Calculations with MACE-MPA-0 in MACE search 13 crystals that contain sodium for a Debye temperature of 255 K, within 20 K, one candidate at a time.

Earlier calculations supply the mean nearest-neighbour distance for all candidates, and the table below lists them.

| candidate | structure | mean nearest-neighbour distance (Å) |
|---|---|---|
| NaGaSiGeO6 | C2 | 1.7809 |
| NaLiNi4O6 | P-3m1 | 2.0542 |
| Na6CuAgO4 | R-3 | 2.1204 |
| NaLiAg8Cl10 | P-1 | 2.7411 |
| NaScSn2O6 | C2/m | 2.0421 |
| NaLi4Ag3S4 | P-43m | 2.6243 |
| CsRbNa4B2O6 | Pmm2 | 1.9020 |
| Na2AgI3 | P-3m1 | 3.1762 |
| NaSbTeSe | R3m | 3.0097 |
| Na2HgSiO4 | C222_1 | 1.8890 |
| NaV2S4 | P2/m | 2.4435 |
| NaLiSc2Hf4O12 | Pm | 2.0602 |
| KNaTaNbO6 | Pmmm | 2.1706 |

The choice follows a trend from earlier results for crystals that contain sodium: those with a larger mean nearest-neighbour distance mostly have a lower Debye temperature.

The search starts with NaLiSc2Hf4O12, whose Debye temperature comes out at 512 K. That is too high, so the next candidate has a larger mean nearest-neighbour distance: NaLiAg8Cl10, at 2.7411 Å. It gives 135 K. The last two results, joined by a straight line, reach the target at a mean nearest-neighbour distance of about 2.5244 Å. Next comes NaV2S4, the closest left at 2.4435 Å, which gives 306 K. A straight line through the last two results puts the target at a mean nearest-neighbour distance of about 2.5323 Å. Of the candidates left, NaLi4Ag3S4 comes nearest with 2.6243 Å, and it gives 258 K. This matches the target of 255 K, and the search stops after four runs.